### Among crystals of space group C2, one crystal with the wanted mean nearest-neighbour distance

Among 14 crystals of space group C2, the search is for a crystal with a mean nearest-neighbour distance of 1.696 Å, allowing 0.030 Å. Each candidate's mean nearest-neighbour distance is computed in turn with r2SCAN in the unnamed code. The candidates are listed below together with their mean atomic mass, which is known beforehand.

| candidate | mean atomic mass (u) |
|---|---|
| ScPSe2S2 | 49.67 |
| Zr4Se7S | 79.15 |
| Li4VCO6 | 15.56 |
| HfSi5Ge6 | 62.89 |
| ScInSi2O7 | 29.81 |
| Na3LiNb4O12 | 31.98 |
| Mg3ZnSe2S2 | 45.04 |
| Ge3SnS8 | 49.42 |
| Sc2B2S5O | 28.78 |
| Nb6Si2CO3 | 56.13 |
| YSc4AlN6 | 31.65 |
| CaFe2Si4O12 | 24.01 |
| Zn2Si2As3P | 55.33 |
| Si3SnO8 | 27.58 |

In crystals of space group C2, as earlier calculations show, a higher mean atomic mass mostly coincides with a larger mean nearest-neighbour distance. The search takes this tendency as its guide.

The first calculation, for Mg3ZnSe2S2, yields 2.422 Å. The result exceeds the target, and the search turns to a lower mean atomic mass. The choice is Li4VCO6, at 15.56 u, which yields 1.660 Å. The target should lie near a mean atomic mass of 16.95 u, by a straight line through the last two results. CaFe2Si4O12 has 24.01 u, the nearest value left. The calculation gives 1.691 Å. This is the crystal the search was meant to find, and it took three runs to reach it.